### Finding a crystal with a chosen maximum zone-centre phonon frequency without LO shift among crystals that contain arsenic

This search covers 8 crystals that contain arsenic. The goal is a maximum zone-centre phonon frequency without LO shift of 480.57 cm⁻¹, within 9.00 cm⁻¹. Candidates are calculated one at a time with MACE-MPA-0+D3(BJ) in MACE 0.3.16. For each candidate, the mean nearest-neighbour distance is already known from previous calculations. The table collects them.

\begin{tabular}{lrr}
\hline
candidate & structure & mean nearest-neighbour distance (Å) \\
\hline
GaAs & wurtzite & 2.4594 \\
In7As2P3N2 & Cm & 2.4023 \\
SiPbAsP & R3m & 2.3815 \\
Al2In3As5 & Cm & 2.5252 \\
Sn3As4 & P-43m & 2.6653 \\
Ga2In2SbAs3 & Pm & 2.5307 \\
Ga3SbAs2 & Imm2 & 2.4871 \\
As2Se2O & P4/nmm & 2.3582 \\
\hline
\end{tabular}

Earlier data on crystals that contain arsenic help here. In these, the maximum zone-centre phonon frequency without LO shift is mostly lower where the mean nearest-neighbour distance is larger. This tells us which candidate to try.

Al2In3As5 is calculated first. Its maximum zone-centre phonon frequency without LO shift is 349.68 cm⁻¹. We are below the target. Next is SiPbAsP, with a smaller mean nearest-neighbour distance of 2.3815 Å. Its result is 490.26 cm⁻¹. By a straight line through the last two results, we need a mean nearest-neighbour distance of about 2.3914 Å. In7As2P3N2 has 2.4023 Å, the nearest value left. Its result is 480.34 cm⁻¹. The value agrees with 480.57 cm⁻¹ within the tolerance. So this crystal is the one we wanted.